Si (diamond): share of Si replaced by Ge required for a given Poisson's ratio

Calculations with r2SCAN in the unnamed code are used to find the share of Si replaced by Ge at which the Poisson's ratio of Si (diamond) equals 0.2097 to within 0.0010. Calculations are restricted to the settings 0, 25, 50, 75 and 100 %.

Run 1 at 100 %: 0.1919. Setting 50 % was chosen next. The first run, at the end of the available range, had given a value below the target, which leaves only settings on one side. The run with 50 % gives 0.1977. The last step went the right way but not far enough. The next run, at 25 %, gives 0.2070. The value moved toward the target without reaching it. A run further on, at 0 %, yields 0.2139. No available setting meets the target. Settings 0 % and 25 % are adjacent and bracket 0.2097, yet both miss it by more than the tolerance. Closest result: 25 %, with 0.2070. A straight line between the two results crosses the target near 15 %.